### Search for the strain along [100] under uniaxial stress that gives Ta3SbO10 (Pm) a target volume per atom

Target: a volume per atom of 17.25 Å³ for Ta3SbO10 (Pm), within 0.02 Å³, reached by adjusting the strain along [100] under uniaxial stress. Each run is a MACE-MPA-0 calculation in MACE. Calculations are possible at -1.6, -0.8, 0, +0.8 and +1.6 % and at no other setting.

A first run at 0 % gives 17.07 Å³.

So far the result is too low. It is known that stretching a crystal usually gives it more volume. The next setting was therefore +0.8 %, which gave 17.17 Å³.

A straight line through the last two runs reaches the target at about +1.44 %. The nearest available setting, +1.6 %, gives 17.26 Å³.

With this, the target of 17.25 Å³ is matched within the tolerance. The search ends here.